This search covers 9 crystals with the half-Heusler structure. The aim is a minimum optical phonon frequency of 308.7 cm⁻¹, within 4.0 cm⁻¹, calculated with LDA in Quantum ESPRESSO 7.5, one crystal after another. The table lists the volume per atom of every candidate, taken from earlier calculations.

```json
[
  {"candidate": "RuMoSi", "volume per atom (Å³)": 15.585},
  {"candidate": "TiNiGe", "volume per atom (Å³)": 14.159},
  {"candidate": "SrMgGe", "volume per atom (Å³)": 27.095},
  {"candidate": "PdPtSi", "volume per atom (Å³)": 14.829},
  {"candidate": "ScCuSn", "volume per atom (Å³)": 18.635},
  {"candidate": "TiNiSi", "volume per atom (Å³)": 13.646},
  {"candidate": "HfCoBi", "volume per atom (Å³)": 18.402},
  {"candidate": "HfPdSn", "volume per atom (Å³)": 20.233},
  {"candidate": "NbCoSb", "volume per atom (Å³)": 16.751}
]
```

The choice follows a trend from earlier results: in crystals with the half-Heusler structure, the volume per atom and minimum optical phonon frequency mostly move in opposite directions, so a larger volume per atom points to a lower minimum optical phonon frequency.

Starting candidate HfPdSn. Result: 157.4 cm⁻¹. That is too low, so we move to a crystal with a smaller volume per atom: TiNiGe, at 14.159 Å³. It gives 253.1 cm⁻¹. Below target, so a smaller volume per atom is next: TiNiSi (13.646 Å³) gives 311.1 cm⁻¹. The result meets the target of 308.7 cm⁻¹, so this crystal is the answer.